Screening crystals that contain antimony for a wanted effective hole mass

Task: find which of 10 crystals that contain antimony has an effective hole mass of 0.40 mₑ within 0.06 mₑ, calculating the effective hole mass with PBE+D3(BJ) in Quantum ESPRESSO 7.5 for one candidate at a time.

From earlier calculations, the candidates have the following minimum direct gaps.

| candidate | minimum direct gap (eV) |
|---|---|
| NaSbTe2 (P3m1) | 0.5 |
| AlSb (zinc blende) | 1.5 |
| BiSbBr6 (R3) | 2.4 |
| Bi2Sb2Se3S3 (R3m) | 0.3 |
| LiSbNF (R3m) | 2.2 |
| K2Be2SbAs (P-6m2) | 0.7 |
| BiSbTeSe2 (R-3m) | 0.3 |
| Sb2Se3 (Pnma) | 0.8 |
| Mg2SbI (R3m) | 0.4 |
| InBSbP (R3m) | 0.7 |

In earlier results for crystals that contain antimony, minimum direct gaps and effective hole masses mostly rise together, a larger minimum direct gap going with a larger effective hole mass. This guides the choice.

1. First: K2Be2SbAs, giving 0.31 mₑ.
2. Too low. Next is Sb2Se3, whose minimum direct gap is larger (0.8 eV). Result: 0.42 mₑ.

Sb2Se3 meets the target with 0.42 mₑ, after two runs.